To find the biaxial strain in the (001) plane at which the volume per atom of ZrTiPb2O6 (P4mm) comes to 14.142 Å³ (within 0.007 Å³), I did a series of PBE calculations with GPAW. For the setting itself, the options are limited to 0, +0.5, +1 and +1.5 %.

The run at 0 % came first, with 14.268 Å³.
After the first result came back too high at an end of the range, the search could only go one way. +1 % was next in line and returned 14.140 Å³.
With that, the target of 14.142 Å³ is met within the tolerance, and the search is done.
For exactly 14.142 Å³, interpolating between the runs suggests roughly +0.984 %.